We look for the pressure at which the maximum zone-centre phonon frequency without LO shift of SiO2 (P4_12_12) equals 1141.94 cm⁻¹, allowing a tolerance of 2.00 cm⁻¹. The answer comes from calculations with PBEsol in the unnamed code. The data set covers the settings 0, 1.5, 3 and 6 GPa and no others.

The first run, at 0 GPa, gives 1177.26 cm⁻¹. The search began at one boundary of the settings, where the value proved too high. Moving to the only side left, it tries 3 GPa and finds 1140.62 cm⁻¹. This is close enough to 1141.94 cm⁻¹ to stop, after two runs in total.